The task is to find, among 12 films with (100) faces, a crystal with an electron affinity of 2.1 eV, to within 0.1 eV. Each candidate is calculated separately with PBE+D3(BJ) in CP2K. These calculations start from structures relaxed with PBE. Earlier calculations give the band gap for every candidate. These values are collected in the following table.

<table>
<tr><th>candidate</th><th>crystal structure</th><th>film</th><th>band gap (eV)</th></tr>
<tr><td>Cs2C2SN2O(100)</td><td>–</td><td>8 Å, O at the surface</td><td>4.145</td></tr>
<tr><td>Cs2SeC2SN2(100)</td><td>–</td><td>8 Å, Se at the surface</td><td>3.804</td></tr>
<tr><td>AlIn4P5(100)</td><td>I-4</td><td>18.5 Å</td><td>1.010</td></tr>
<tr><td>Bi2Se3(100)</td><td>Pnma</td><td>17.5 Å</td><td>0.954</td></tr>
<tr><td>Ga2O3(100)</td><td>C2/m</td><td>18.2 Å</td><td>1.938</td></tr>
<tr><td>GaInN2(100)</td><td>Pmn2_1</td><td>5.1 Å</td><td>0.557</td></tr>
<tr><td>BaCdSbF(100)</td><td>P4/nmm</td><td>7.0 Å</td><td>0.476</td></tr>
<tr><td>ZnSnN2(100)</td><td>Pca2_1</td><td>8.9 Å</td><td>0.170</td></tr>
<tr><td>Na2Ag2TeO(100)</td><td>Cmm2</td><td>16.3 Å</td><td>1.571</td></tr>
<tr><td>LaLuO3(100)</td><td>Pnma</td><td>6.0 Å</td><td>2.907</td></tr>
<tr><td>ZnGeN2(100)</td><td>Pna2_1</td><td>13.8 Å</td><td>1.008</td></tr>
<tr><td>Mg2ZnO3(100)</td><td>C2/m</td><td>12.8 Å</td><td>2.404</td></tr>
</table>

Among films with (100) faces, a larger band gap has mostly gone with a smaller electron affinity in earlier results. The search uses this to choose candidates.

We start with Ga2O3(100) and obtain an electron affinity of 5.2 eV.

This is too high, so the next candidate has a larger band gap: Cs2SeC2SN2(100), with 3.804 eV. It gives 1.5 eV.

The result falls short of the target. We pick a crystal with a smaller band gap, LaLuO3(100) at 2.907 eV, and obtain 2.2 eV.

With this result the target of 2.1 eV is met, and the search among the crystals is complete.